Tuning HfTiO4 (I-4m2) to a set density through the biaxial strain in the (001) plane

The density of HfTiO4 (I-4m2) depends on the biaxial strain in the (001) plane. Which biaxial strain in the (001) plane gives 6.34 g/cm³, within 0.01 g/cm³? PBE calculations in CP2K are used to find out. Runs are available only at -2.4, -1.6, -0.8 and 0 %.

Run 1 at -0.8 % gives 6.32 g/cm³. Current value: too low. It is known that stretching a crystal usually lowers its density. That points to -2.4 %, which gives 6.38 g/cm³. A linear estimate from the last two runs puts the target at about -1.33 %. The next run is at -1.6 %, the nearest setting. Result: 6.35 g/cm³. This is within the tolerance. The search ends.

The table below gives every run described above, in order.

| strain (%) | density (g/cm³) |
|---|---|
| -0.8 | 6.32 |
| -2.4 | 6.38 |
| -1.6 | 6.35 |